The question for ZnSiN2 (P3m1) is at which thickness of a film with (11-20) faces its ionisation energy reaches 5.602 eV, within 0.020 eV. We answer it with PBE calculations in Quantum ESPRESSO 7.5. Only the settings 4.6, 6.1, 7.7 and 9.2 Å are available for runs.

At 9.2 Å, the starting point, the result is 5.176 eV. The first run already used the setting at the end of the range, and its value came out too low. Only settings on one side remain, so the next run used 6.1 Å, which gave 5.417 eV.

The last step went the right way but not far enough, so the next run is at 4.6 Å, further on. It gives 5.607 eV. The target is met at 4.6 Å with 5.607 eV. In total the search needed three runs.